# The volume per atom of La4ZnHgSe8 (I-4) as a function of biaxial strain in the (001) plane

For La4ZnHgSe8 (I-4), we seek the biaxial strain in the (001) plane at which the volume per atom equals 33.054 Å³ within 0.060 Å³, using PBE calculations in Quantum ESPRESSO. For reference, the available settings are -2, -1, 0, +1 and +2 %, and no others.

Starting at 0 %, the calculation gives 32.393 Å³. It is known that stretching a crystal usually gives it more volume. With the current value too low, the next setting to try is +1 %, which yields 32.709 Å³.

From the last two runs, a linear estimate gives roughly +2.1 %. The next run is at +2 %, the nearest available setting, with a result of 33.039 Å³. That is close enough to the target of 33.054 Å³, and the search stops here.